The question is at which pressure the lattice parameter c of Si5Ge3Sn2 (R3m) reaches 50.0657 Å, to within 0.0100 Å. We answer it by calculation with PBEsol in VASP 6.6.1. We should keep in mind that runs can only be made at the following settings: 0, 0.5, 1 and 2 GPa.

At 0 GPa, the starting point, the result is 50.2759 Å. The value so far is too high. Since pressure usually shortens the lattice parameters, the next setting should lie on the side this indicates, and so we take 1 GPa, which gives 50.1594 Å. A linear estimate from the last two runs puts the target at roughly 1.80 GPa. The nearest setting is 2 GPa, which gives 50.0678 Å. This is within the tolerance, and the search is complete after three runs.